We want a crystal with a minimum direct gap of 2.2 eV, within 0.1 eV, from a list of 10 crystals of space group R3m that contain phosphorus. Method: PBE+D3, program: SIESTA, one candidate per run.

Each candidate's volume per atom is known from previous calculations and listed below.

| candidate | volume per atom (Å³) |
|---|---|
| SnPbP2 | 31.870 |
| Mg2PBr | 27.402 |
| Ga5As3P2 | 22.494 |
| Al2GaInP4 | 22.127 |
| Al7BP8 | 19.717 |
| Mg2PCl | 25.304 |
| Al7InP8 | 21.437 |
| Cd2PI | 31.543 |
| Al5As3P2 | 22.293 |
| Al7GaP8 | 20.806 |

Earlier results for crystals of space group R3m that contain phosphorus show that those with a larger volume per atom mostly have a smaller minimum direct gap, which helps pick the next candidate.

1. Cd2PI goes first and gives 0.2 eV.
2. Too low, so we chose Al7GaP8, with a smaller volume per atom of 20.806 Å³. It gives 2.2 eV.

That matches 2.2 eV within the tolerance, so this is our crystal.